## Setting the volume per atom of MgHgPb3Te5 (R3m) by adjusting the pressure

We want the pressure at which MgHgPb3Te5 (R3m) has a volume per atom of 29.920 Å³, give or take 0.200 Å³, and find it with MACE-MPA-0 in MACE 0.3.16. Only the settings 0, 2, 4 and 6 GPa are available for runs.

A first calculation at 0 GPa yields 32.337 Å³.
The value so far is too high. Since pressure lowers the volume per atom, the next run moves to 2 GPa, which gives 30.927 Å³.
On a straight line through the two most recent points, the target would be met at about 3.4 GPa. The closest available setting, 4 GPa, gives 29.821 Å³.
That is within the tolerance, and the search is complete.